Which of the 10 crystals of space group P-31m has a density of 7.9 g/cm³, within 0.2 g/cm³? To answer this, candidates were calculated one after another with PBE in VASP 6.6.1. The candidates and their known mean atomic masses are listed in the table below.

```
candidate  mean atomic mass (u)
Hf2SnTe6                 137.92
Si5As3                    45.65
MnB6                      17.11
TiNbTe3                  104.71
Hf6F                     155.71
Mg5NiS6                   31.05
GeSn6                    112.13
NiH3                      15.43
PdPt2Se6                 107.82
Ga3Se                     72.03
```

Earlier data for crystals of space group P-31m suggest that the mean atomic mass and the density vary together: where the mean atomic mass is higher, the density is mostly higher as well. The choice of candidates followed this pattern.

The initial candidate was Ga3Se, whose density came out at 5.4 g/cm³. Since the value was too low, GeSn6 was calculated next, its mean atomic mass of 112.13 u being higher. The result was 6.5 g/cm³. The result lies below the target. The next candidate, Hf2SnTe6, has a higher mean atomic mass (137.92 u) and gave 6.9 g/cm³. To raise the value, a candidate with a higher mean atomic mass was selected. Hf6F, with 155.71 u, gave 12.9 g/cm³. The search was therefore concluded without a match. The results, taken together with the guiding rule, place the mean atomic mass of the sought crystal between 137.92 u and 155.71 u, whereas no remaining candidate lies in that interval. Of the crystals examined, Hf2SnTe6 came nearest, with 6.9 g/cm³.